## Selection of a crystal with a specified Debye temperature from crystals that contain tin

Among 10 crystals that contain tin, one with a Debye temperature of 239 K, within 10 K, was sought. The Debye temperature was calculated for one candidate at a time with VASP at the PBEsol level. The mean atomic mass, already known for each candidate, is listed in the following table.

| candidate | structure | mean atomic mass (u) |
|---|---|---|
| NaSn | P4/mmm | 70.85 |
| CuAuPd4Sn2 | Pmmm | 115.45 |
| AgAuSn | I4/mmm | 141.18 |
| SnO2 | Fd-3m | 50.24 |
| SnSb2O6 | P-31m | 50.91 |
| SnPb4Se3S2 | R-3m | 124.85 |
| SnC7 | P-43m | 25.35 |
| Cd2SnS3 | P-3m1 | 73.28 |
| Ba2TaSnO6 | Fm-3m | 67.03 |
| Rb2SnBr6 | Fm-3m | 85.45 |

The selection is guided by earlier results for crystals that contain tin, in which a higher mean atomic mass mostly went with a lower Debye temperature.

The first candidate was SnPb4Se3S2, for which a Debye temperature of 224 K was obtained. A result below the target was obtained, so CuAuPd4Sn2 was selected, having a lower mean atomic mass of 115.45 u. The calculation gave 234 K. This crystal is therefore the one that was sought, and the search is ended.